The share of O replaced by S at which CaIrO3 (Cmcm) reaches a target lattice parameter c

For CaIrO3 (Cmcm), we search for the share of O replaced by S that brings the lattice parameter c to 7.56 Å. A result within 0.07 Å counts as a match. The method is PBE, and the program is VASP. Only the following settings are possible for the runs: 0, 16.7, 66.7, 83.3 and 100 %.

We start at 66.7 %. The result is 8.06 Å.

This is too high. One run does not show which way to go. So we make a second run at 83.3 %. It gives 8.24 Å.

We draw a straight line through the last two results. It meets the target at about 21 %. So we run at 16.7 %, the closest available setting, and get 7.55 Å.

This is within the tolerance of the target, so the search ends.